## Selecting a crystal by density from crystals of space group Pmma

To find which of 13 crystals of space group Pmma has a density of 4.341 g/cm³ within 0.300 g/cm³, I calculated the candidates one by one using VASP 6.6.1 at the PBE level. For all candidates the mean atomic mass is known beforehand, as shown here.

<table>
<tr><th>candidate</th><th>mean atomic mass (u)</th></tr>
<tr><td>InAg3O2</td><td>78.40</td></tr>
<tr><td>TaNbCN</td><td>74.97</td></tr>
<tr><td>TeSeO6</td><td>37.82</td></tr>
<tr><td>TiTaRu2</td><td>107.74</td></tr>
<tr><td>KCaIBr2</td><td>73.18</td></tr>
<tr><td>Li2BiSbTe4</td><td>106.88</td></tr>
<tr><td>CrSeO6</td><td>28.37</td></tr>
<tr><td>HfTiGe2</td><td>92.90</td></tr>
<tr><td>ZrPtSi2</td><td>85.62</td></tr>
<tr><td>VMoC2</td><td>42.73</td></tr>
<tr><td>CoAg</td><td>83.40</td></tr>
<tr><td>Sc2TaNbO8</td><td>40.98</td></tr>
<tr><td>ZrNbCu2</td><td>77.81</td></tr>
</table>

The choice was guided by earlier results for crystals of space group Pmma, in which a higher mean atomic mass mostly came with a higher density.

I began with HfTiGe2, which gave 8.742 g/cm³.

The value was too high. VMoC2 has a lower mean atomic mass (42.73 u) and gave 7.120 g/cm³.

This is too high, so I turned to a crystal with a lower mean atomic mass: CrSeO6, whose mean atomic mass is 28.37 u. It gave 2.974 g/cm³.

A straight line through the last two results put the target at a mean atomic mass of about 33.10 u. Of the remaining candidates, TeSeO6 came nearest (37.82 u) and gave 4.521 g/cm³.

This crystal is the one that was sought, and the search ended after four runs.